Calculations with WC, run in Quantum ESPRESSO, are made one candidate at a time to find which of 8 crystals of four elements reaches a minimum direct gap of 1.90 eV, within 0.07 eV. These calculations start from structures that had already been relaxed with LDA. For every candidate, the mean atomic mass is known in advance and given below.

| candidate | mean atomic mass (u) |
|---|---|
| Y2BrNF2 (P-6m2) | 52 |
| BaTi2PbO6 (Fm-3m) | 54 |
| AlGa3SbP3 (Pmm2) | 56 |
| BaSrTi2O6 (Fm-3m) | 42 |
| La2BrNF2 (P-6m2) | 68 |
| Hf2TiSiO8 (I-4m2) | 47 |
| Cs2Zn3TeN2 (P6/mmm) | 77 |
| Ba2ZrTiO6 (P4/mmm) | 51 |

The choice here is guided by earlier results for crystals of four elements: a higher mean atomic mass mostly comes with a smaller minimum direct gap.

The search begins with BaTi2PbO6. Its minimum direct gap is 2.01 eV.

Since the value is too high, we turn to La2BrNF2, with a higher mean atomic mass of 68 u. The result is 1.89 eV.

The result is close enough to 1.90 eV, so this crystal is the one the search was looking for.